### Finding the strain along [001] under uniaxial stress that gives Cs2SrV4O12 (P4/mmm) the wanted density

At what strain along [001] under uniaxial stress does Cs2SrV4O12 (P4/mmm) reach a density of 3.453 g/cm³, within 0.005 g/cm³? To find out, I run calculations with MACE-MPA-0+D3(BJ) in MACE. For reference, the settings that can be run are -3, -1.5, 0, +1.5 and +3 %. Values in between cannot be computed directly.

The first run, at 0 %, gives 3.405 g/cm³. So far the result is too low. It is known that stretching a crystal usually lowers its density. That points to -1.5 % as the next setting, and it gives 3.430 g/cm³. A linear estimate from the last two points puts the target near -2.9 %. I run at -3 %, the closest setting, and get 3.455 g/cm³. That is close enough to the target of 3.453 g/cm³, and the search stops after three runs.